# Finding the pressure at which K4Cd2CS2 (P4/mmm) reached the change in volume per atom we wanted

What we set out to find was the pressure that brought the change in volume per atom of K4Cd2CS2 (P4/mmm) to -6.45 % within 0.30 %, using r2SCAN calculations in the unnamed code. Only the settings 0.5, 1, 1.5 and 2 GPa are admissible for the calculations.

To begin with we ran at 2 GPa, and the result was -8.05 %. That first run, at the outermost setting, gave a value that was too low. Nothing lay past it, so we went the other way to 1 GPa, and the result was -4.46 %. We drew a straight line through the last two points, which hit the target near 1.55 GPa. We ran at 1.5 GPa, the closest setting we had, and got -6.37 %. This was close enough to -6.45 %, so no further runs were needed.